Searching crystals of space group R-3m that contain bromine for a chosen shear modulus

This search runs through 11 crystals of space group R-3m that contain bromine, one PBEsol calculation in VASP 6.6.1 at a time, until a shear modulus of 11.3 GPa, within 0.9 GPa, turns up. Earlier work has calculated the volume per atom for all candidates. The table lists them.

| candidate | volume per atom (Å³) |
|---|---|
| Li4BrN | 13.4 |
| Ca2AuBrO2 | 19.4 |
| Ca2BrN | 19.9 |
| Cs2Cd2Br3Cl3 | 30.6 |
| K4BrCl3 | 31.6 |
| Ca2PBr | 26.2 |
| Cs2BrCl | 43.8 |
| Cs2Cd2I3Br3 | 37.0 |
| Tl2BrCl | 33.4 |
| Ca2AsBr | 27.4 |
| Sr2BrN | 23.9 |

Earlier results for crystals of space group R-3m that contain bromine show that those with a larger volume per atom mostly have a lower shear modulus. This trend guides the choice of candidates.

1. The search starts with Ca2BrN. Its shear modulus is 39.2 GPa.
2. To bring the value down, we try Cs2BrCl, with a volume per atom of 43.8 Å³, which is larger. It returns 6.2 GPa.
3. Drawing a straight line through the latest two points, we expect the target at a volume per atom of about 40.1 Å³. Cs2Cd2I3Br3, with 37.0 Å³, is the nearest choice and returns 11.7 GPa.

With 11.7 GPa, Cs2Cd2I3Br3 hits the target of 11.3 GPa. The search takes three runs.